**Selecting a crystal by density from crystals that contain phosphorus**

Among 11 crystals that contain phosphorus, we look for one whose density equals 2.711 g/cm³, within 0.300 g/cm³, calculating one candidate after another with PBE in VASP 6.6.1. The table below lists the known mean atomic mass for every candidate.

```
candidate  structure  mean atomic mass (u)
Ta2BeP4       P4/mmm                  70.7
GaP2          rutile                  43.9
Ga4P3N          P3m1                  48.2
Sc2BP3        P4/mmm                  32.3
TaAu3P          P4mm                 160.6
Si7P            R-3m                  28.4
LiSiP          P-6m2                  22.0
BP              Pmmm                  20.9
Al5P2          P-4m2                  28.1
P3N               P3                  26.7
Al3TlP4           Cm                  51.2
```

Earlier results for crystals that contain phosphorus show that those with a higher mean atomic mass mostly have a higher density. This guides the choice of the next candidate.

1. We start with Al5P2, which gives 2.253 g/cm³.
2. This is too low, so the next candidate has a higher mean atomic mass: Sc2BP3, at 32.3 u. It gives 3.554 g/cm³.
3. To bring the result down toward the target, we choose a lower mean atomic mass: Si7P with 28.4 u, giving 2.336 g/cm³.

The search ends here without a match. The results so far and the search rule place the wanted crystal at mean atomic mass between 28.4 u and 32.3 u, but none of the untried candidates falls in that range. The closest result is that of Si7P, at 2.336 g/cm³.